### Tuning the minimum direct gap of MgSiAs2 (I-42d) by biaxial strain in the (001) plane

Using VASP with PBEsol, we change the biaxial strain in the (001) plane for MgSiAs2 (I-42d) until its minimum direct gap lies within 0.03 eV of 0.84 eV. You can run the calculation at -3, -1.5, 0, +1.5 and +3 %, but at no other setting.

Starting point: +1.5 %, giving 0.93 eV.

Too high. With a single point the direction is unknown, so we try -1.5 %, which gives 1.20 eV.

A linear estimate based on the last two runs gives about +2.5 %. The closest setting available is +3 %, with 0.82 eV.

The result is close enough to 0.84 eV, and the search ends here.